Which of 12 crystals that contain platinum has a volume per atom of 12.654 Å³, within 0.100 Å³? To find out, the volume per atom is calculated with PBEsol in the unnamed plane-wave code for one candidate at a time.

The known values of the mean atomic mass for all candidates are collected in the table below.

| candidate | mean atomic mass (u) |
|---|---|
| PdPt7Si7Ge (Pm) | 108.83 |
| Al6Ni3PtRu2 (P4/mmm) | 61.27 |
| AgPt (P4/nmm) | 151.48 |
| Al5Co4Pt (P4/mmm) | 56.57 |
| Ni4Pt4Si5Ge3 (Pm) | 85.84 |
| Ni2Pt2SiGe (Cm) | 101.38 |
| Co2Ni2PdPt (P3m1) | 89.46 |
| CoPd6Pt (R-3m) | 111.57 |
| Pt2Ru2SiGe (R3m) | 115.50 |
| Pt2W (Cmcm) | 191.33 |
| CuPt8 (I4/mmm) | 180.47 |
| Ni3Pt (Cmmm) | 92.79 |

Earlier results for crystals that contain platinum show that those with a higher mean atomic mass mostly have a larger volume per atom. We use this to guide the choice among the candidates.

The first candidate is Pt2Ru2SiGe. Its volume per atom is 15.268 Å³.

To bring the value down, the next candidate is Al5Co4Pt, with a lower mean atomic mass, namely 56.57 u. Its result is 11.867 Å³.

A linear estimate based on the last two points places the target at a mean atomic mass of roughly 70.21 u. We therefore calculate Al6Ni3PtRu2, whose mean atomic mass of 61.27 u is closest, and obtain 12.702 Å³.

With this value inside the tolerance, the search is complete after three runs, and this crystal is the one sought.